Finding the volume per atom that gives InSb (zinc blende) the wanted band gap

The task is to find out at which volume per atom the band gap of InSb (zinc blende) equals 0.36 eV, within 0.02 eV, using calculations with HSE06 in VASP. We can only run the calculations at the following settings: 33.667, 34.644, 34.765, 35.271 and 35.862 Å³. Values in between are not available.

Our first run is at 35.271 Å³. It gives 0.32 eV.

We are below the target, and one run is not enough to know the direction. So the next run is at 34.644 Å³, and it gives 0.44 eV.

Between 34.644 Å³ and 35.271 Å³ the value passes the target, so we run at 34.765 Å³ next and get 0.41 eV.

So the search ends without a match. The target, 0.36 eV, lies between the results of the neighbouring settings 34.765 Å³ and 35.271 Å³, and neither is close enough. Of the two, 35.271 Å³ comes closest with 0.32 eV. If we join the two results with a straight line, it crosses the target at about 35.05 Å³.